The runs below search for the pressure that gives SiO2 (Fd-3m) a volume per atom of 17.28 Å³, allowing 0.03 Å³ either way. They were done with rev-vdW-DF2 in CP2K. Within this data set, results can only be looked up at 0, 1.5, 3 and 4.5 GPa.

The search starts at 4.5 GPa, where the result is 16.79 Å³. The value so far is too low. Since pressure lowers the volume per atom, the next run uses 3 GPa, which gives 16.95 Å³. A linear estimate from the last two runs gives about -0.1 GPa. The next run is therefore at 0 GPa, the nearest available setting, and the result is 17.30 Å³. Since this falls within the tolerance, the search is complete.

The table below lists all of the runs described above, in the order in which they were made.

```
pressure (GPa)  volume per atom (Å³)
4.5                            16.79
3                              16.95
0                              17.30
```